Using UPET with PET-MAD-S 1.6, we search for the biaxial strain in the (010) plane at which the in-plane stress of ZnSiN2 (Pna2_1) comes to -8.51 GPa within 0.80 GPa. We can run calculations at -2, -1, +1 and +2 %, and at no other settings.

The first run, at -1 %, gives -3.98 GPa. So far the value is too high. Since more stretching needs more tensile stress, the next run moves to the side that this points to, with -2 %, and gives -8.08 GPa. This meets the tolerance, and the search ends here, having taken two runs in total.